Adjusting biaxial strain in the (001) plane to set the mean nearest-neighbour distance of Ba4FeNiO8 (Pc)

The aim is to find the biaxial strain in the (001) plane at which the mean nearest-neighbour distance of Ba4FeNiO8 (Pc) equals 2.0454 Å to within 0.0005 Å. Calculations were performed with PBE in the unnamed code. Within this data set, the setting takes the values 0, +0.75, +1.5 and +2.25 % only.

A first run was made at 0 %. It gives 2.0404 Å. The value obtained so far is too low, and stretching a crystal usually moves its atoms apart. The search therefore moved to +1.5 %, where the result is 2.0464 Å. Since the results at 0 % and +1.5 % bracket the target, +0.75 % was chosen next. It gives 2.0452 Å. This value lies within the tolerance of the target, and the search stops here. An interpolation between the runs gives about +0.875 % as the setting for exactly 2.0454 Å.